## Pressure as a means of setting the mean nearest-neighbour distance of Na2AlBC2 (P-6m2)

We determine the pressure at which the mean nearest-neighbour distance of Na2AlBC2 (P-6m2) reaches 2.1310 Å to within 0.0020 Å, using RPBE calculations in VASP. No settings other than 0, 2, 4 and 6 GPa were included in the calculations.

At 0 GPa, the first run returns 2.1616 Å. The result to date is too high. It is established that pressure usually brings the atoms closer together, so the search continues with 4 GPa, for which a value of 2.1306 Å is obtained. The search is complete: 4 GPa gives 2.1306 Å, meeting the target after two runs. Interpolation indicates that exactly 2.1310 Å corresponds to roughly 3.95 GPa.